## How the biaxial strain in its plane controls the mean nearest-neighbour distance of MoTe2 (single layer)

The task is to find the biaxial strain in its plane that brings the mean nearest-neighbour distance of MoTe2 (single layer) to 2.7624 Å, within 0.0030 Å. Each run is a calculation with Stillinger-Weber in LAMMPS 22 Jul 2025. Calculations are available only at the following settings: -2.4, -1.2, 0, +1.2 and +2.4 %.

We begin at 0 %. The result is 2.7313 Å.

The current value is too low. We recall that stretching a crystal usually moves its atoms apart. This points to +1.2 % as the next setting, and the calculation gives 2.7477 Å.

A straight line through the two latest results suggests about +2.3 %. Since +2.4 % is the nearest setting, we run there. It gives 2.7644 Å.

This meets the target. At +2.4 %, the value is 2.7644 Å, close enough to 2.7624 Å. The search took three runs.

The table below lists all runs described above, in the order in which they were made.

```json
[
  {"strain (%)": 0, "mean nearest-neighbour distance (Å)": 2.7313},
  {"strain (%)": 1.2, "mean nearest-neighbour distance (Å)": 2.7477},
  {"strain (%)": 2.4, "mean nearest-neighbour distance (Å)": 2.7644}
]
```